For Ta5NbC6 (Pmmm), we ask which share of Ta replaced by Cr gives a formation energy of -0.3705 eV/atom, with a tolerance of 0.0300 eV/atom, and answer it with PBEsol runs in Quantum ESPRESSO 7.5. Runs can be performed at 0, 40, 60, 80 and 100 %, but not at any intermediate setting.

We start at 0 %, which gives -0.6755 eV/atom. The first run used an end setting of the range and gave a value that is too low, so only settings on one side remain. We therefore continue with 40 %, which gives -0.3665 eV/atom.

The target is met at 40 %, with -0.3665 eV/atom, after two runs. An interpolation between runs places exactly -0.3705 eV/atom near 39.5 %.